I look for a density of states near the Fermi level of 0.397 states/eV per atom, within 0.020 states/eV per atom, among 8 crystals of the CdI2 type. Each candidate is calculated separately with r2SCAN+rVV10 in VASP 6.6.1. All structures had been relaxed with r2SCAN+D3(BJ) first. The mean atomic mass is known in advance for all candidates:

| candidate | mean atomic mass (u) |
|---|---|
| TiTe2 | 101 |
| SiTe2 | 94 |
| VTe2 | 102 |
| VSe2 | 70 |
| NbS2 | 52 |
| PtSe2 | 118 |
| HfTe2 | 145 |
| CoO2 | 30 |

My choice follows earlier results for crystals of the CdI2 type, in which the density of states near the Fermi level is mostly lower where the mean atomic mass is higher.

1. I begin with NbS2 and get a density of states near the Fermi level of 0.596 states/eV per atom.
2. Too high. Moving to a higher mean atomic mass, the next choice is SiTe2 (94 u), which yields 0.401 states/eV per atom.

This crystal fits, which ends the search.